We need the pressure that brings the volume per atom of Pt2SiGe (Pmn2_1) to 14.6 Å³, within 0.1 Å³. Runs are made with PBE in VASP. The calculations cover 0, 5, 10 and 20 GPa. No other settings are available.

Run 1 at 0 GPa gives 16.1 Å³. Current result: too high. From physics, pressure lowers the volume per atom. So the search moves to 10 GPa. Result: 15.3 Å³. A linear estimate puts the target near 18.8 GPa. The run at 20 GPa, the nearest available, gives 14.6 Å³. The target was 14.6 Å³. This result is within the tolerance, so the search stops.